Question: which of 11 crystals of three elements reaches a band gap of 4.39 eV, within 0.10 eV? I compute candidates one by one using PBE0 in PySCF 2.15.1. All calculations start from structures relaxed with r2SCAN. Known values of the mean atomic mass for the candidates:

```
candidate,mean atomic mass (u)
ScInN2 (P4/mmm),47
KNbO3 (R3m),36
BaCu2S2 (I4/mmm),66
Tl3AsS3 (R3m),112
HfGeO4 (P-4m2),53
GaInN2 (Pmc2_1),53
KGeI3 (cubic perovskite),98
VFeBi (half-Heusler),105
Al2GaAs3 (P3m1),58
InAlSb2 (P3m1),96
SiGeO4 (Cmmm),27
```

I rely on a trend from earlier results for crystals of three elements: those whose mean atomic mass is higher mostly have a band gap that is smaller. My first run is for Al2GaAs3. The band gap is 2.60 eV. Since the value falls short, I move to a lower mean atomic mass and choose SiGeO4 (27 u). The result is 5.68 eV. The linear estimate from the last two runs is a mean atomic mass near 40 u. The closest remaining candidate is KNbO3, at 36 u. It gives 4.33 eV. This crystal meets the target, which ends the search after three runs.